The target is a density of 6.32 g/cm³ for Ga5InN6 (Cm), with a tolerance of 0.01 g/cm³, and the setting to be varied is the strain along [001] under uniaxial stress. The calculations are done with PBEsol in VASP. Runs can be carried out only at 0, +1, +2 and +3 %, so the answer has to be found among these settings.

At +3 %, the first run gives a value of 6.20 g/cm³.
Stretching a crystal usually lowers its density, as is known from physics. With the current value too low, this fixes the side on which the next setting lies, and +2 % was therefore run. Its result was 6.24 g/cm³.
The last two runs define a straight line that crosses the target at about 0.0 %. Of the available settings, 0 % is closest, and it yields 6.32 g/cm³.
This is close enough to the target to end the search, which took three runs in total.